Finding the strain along [100] under uniaxial stress that gives Ga5InN6 (Cm) a chosen mean nearest-neighbour distance

Our task is to find the strain along [100] under uniaxial stress at which Ga5InN6 (Cm) has a mean nearest-neighbour distance of 1.964 Å, within 0.001 Å. Calculations with PBEsol, run in VASP, will answer it. Only the settings 0, +1, +2 and +3 % are open to calculation, and no values in between can be tried.

Starting at +3 %, we find 1.966 Å. So far the value is too high. Physics gives a clear hint here: stretching a crystal usually moves its atoms apart. Following that hint, we move to +1 % and obtain 1.960 Å. A linear estimate from the last two runs puts the target near +2.3 %. The nearest setting we can use is +2 %, and it gives 1.964 Å. This is within the tolerance, and the search ends here after three runs.